Here is how I searched 10 crystals that contain cadmium for a formation energy of -1.36 eV/atom, to within 0.07 eV/atom. Each candidate was calculated separately with SevenNet-0 in SevenNet.

I already had the volume per atom of every candidate from previous calculations, listed below.

| candidate | volume per atom (Å³) |
|---|---|
| Mg2Zn3CdO6 (Cm) | 13.05 |
| MgZn2CdO4 (R3m) | 13.45 |
| Ba3CdO4 (Amm2) | 20.80 |
| CdPb3Te2S2 (Cmm2) | 30.52 |
| CdZnS2 (Pm) | 23.12 |
| Ba3Mg2CdB3O9F3 (R3) | 14.52 |
| In2Cd3SnO8 (Cm) | 14.92 |
| Cd5Se2S3 (Cm) | 27.68 |
| Mg2Zn5CdO8 (R3m) | 12.90 |
| CdSnTeSe (Cm) | 29.10 |

The choice was guided by earlier results on crystals that contain cadmium: those with a larger volume per atom mostly also have a higher formation energy.

I began with Mg2Zn5CdO8 and found a formation energy of -1.69 eV/atom. Too low. Next I took In2Cd3SnO8, whose volume per atom is larger (14.92 Å³), and got -1.33 eV/atom. So this is the crystal I was looking for, and I stopped after two runs.